Let's find a crystal among 14 crystals that contain vanadium whose formation energy is −2.572 eV/atom, within 0.050 eV/atom. We run VASP 6.6.1 with r2SCAN on one candidate at a time.

The table below lists the mean nearest-neighbour distance for each candidate, taken from earlier calculations.

| candidate | structure | mean nearest-neighbour distance (Å) |
|---|---|---|
| VFeSb | half-Heusler | 2.49 |
| V3W2MoSi3 | I4mm | 2.61 |
| ZrVSiC | R3m | 2.26 |
| NbVSe4 | P2_1/c | 2.53 |
| V3Cu2TeS6 | P-62m | 2.33 |
| K2NbVO6 | Fm-3m | 2.08 |
| TaVSe5 | Cmmm | 2.37 |
| HfV2NiSi4 | Pm | 2.40 |
| VMn | CsCl type | 2.47 |
| VMoGe4 | Pmc2_1 | 2.57 |
| Nb3V2N5 | Cm | 2.14 |
| HfTiV2Si4 | Pm | 2.46 |
| V4AsPC2 | P-3m1 | 2.17 |
| TaVCo6 | P-6m2 | 2.44 |

We can use a trend from earlier results: among crystals that contain vanadium, the mean nearest-neighbour distance and the formation energy mostly rise together. So when the formation energy should be higher, we pick a candidate whose mean nearest-neighbour distance is larger. We start with V3W2MoSi3, and its formation energy comes out as −0.197 eV/atom. The result exceeds the target, so a smaller mean nearest-neighbour distance is needed. K2NbVO6 has 2.08 Å and gives −2.585 eV/atom. That settles it: this is the crystal we were looking for, found after two runs.